At which strain along [110] under uniaxial stress does the volume per atom of RuSi (CsCl type) reach 12.268 Å³, within 0.007 Å³? We answer this with calculations using PET-OMAD-S in UPET. We can only run the calculations at the following settings: -1.5, -0.75, 0, +0.75 and +1.5 %. Values in between are not available.

For a start, we try -1.5 %, which gives 12.242 Å³.

The current result is too low. We can use what we know, namely that stretching a crystal usually gives it more volume, to pick 0 % as the next setting. It gives 12.305 Å³.

If we draw a straight line through the last two results, it hits the target at about -0.88 %. We run the nearest available setting, -0.75 %, and get 12.272 Å³.

We have hit the target of 12.268 Å³ closely enough, so no more runs are needed. In total the search took three runs.